**How the pressure can bring KNi2Se2 (I4/mmm) to a wanted lattice parameter c**

In this section I look for the pressure that brings the lattice parameter c of KNi2Se2 (I4/mmm) to 12.528 Å, within 0.030 Å, with calculations done in UPET 0.3.1 at the PET-MAD-S 1.6 level. Only the settings 0, 1.5, 3 and 4.5 GPa were available for the runs.

The first run, at 3 GPa, gives 12.704 Å.

Physics gives a clear hint here: pressure usually shortens the lattice parameters. With the value too high, the next setting to try was 4.5 GPa, and it produced 12.520 Å. This meets the target of 12.528 Å within the tolerance, which brought the search to an end.